For NaCl (rock salt), we want the thickness of a film with (110) faces at which its electron affinity equals 1.947 eV within 0.005 eV. Runs with PBE in GPAW settle this. Only the settings 4, 8.1, 12.1 and 16.1 Å were available for the calculations.

Starting with 4 Å, we get 2.047 eV. Because the starting setting was already at the edge of the range, a result that is too high leaves the search with only one direction to move in. Trying 8.1 Å next gives 2.038 eV. We are closer, but not there yet, so we continue in the same direction to 12.1 Å, which gives 1.984 eV. The last step went the right way but not far enough, so we go further, to 16.1 Å. It gives 1.950 eV. With this result inside the tolerance, we can stop the search.